### Looking through barium-doped crystals for a set value of substitution energy

Our target is a substitution energy of −2.15 eV, within 0.30 eV, among 11 barium-doped crystals. The substitution energy is calculated one crystal at a time with SevenNet-l3i5 in SevenNet 0.13.0.

From earlier calculations we already know the change in volume per atom of each candidate:

| candidate | crystal structure | defect | change in volume (%) |
|---|---|---|---|
| LaYAl2O6 | R32 | Ba-doped, cell of 40 atoms | 1.40 |
| Hf3N4 | I-43d | Ba-doped, cell of 28 atoms | 12.72 |
| TiN | rock salt | Ba-doped, cell of 54 atoms | 3.50 |
| KLaTi2O6 | P4/mmm | Ba-doped, cell of 40 atoms | 1.32 |
| SrGa2Te4 | Cccm | Ba-doped, cell of 28 atoms | 1.72 |
| Sr2TiTaO6 | P4/mmm | Ba-doped, cell of 40 atoms | 0.75 |
| Ta | bcc | Ba-doped, cell of 32 atoms | 1.79 |
| NaLiAl2O4 | C2/m | Ba-doped, cell of 32 atoms | 16.46 |
| CsRbCl2 | P4/mmm | Ba-doped, +2% biaxial strain in the (001) plane, cell of 32 atoms | 0.22 |
| SrZrB4C4 | P4/m | Ba-doped, cell of 40 atoms | 2.15 |
| YBiO4 | I4_1/amd | Ba-doped, cell of 24 atoms | 7.25 |

For barium-doped crystals, earlier results suggest a simple rule: a larger change in volume per atom mostly means a higher substitution energy. We follow it here.

We begin with Ba-doped KLaTi2O6, which gives 3.57 eV. Above the target, so we choose Ba-doped CsRbCl2, whose change in volume per atom of 0.22 % is smaller, and obtain −2.00 eV. That is within the tolerance, so the search is over.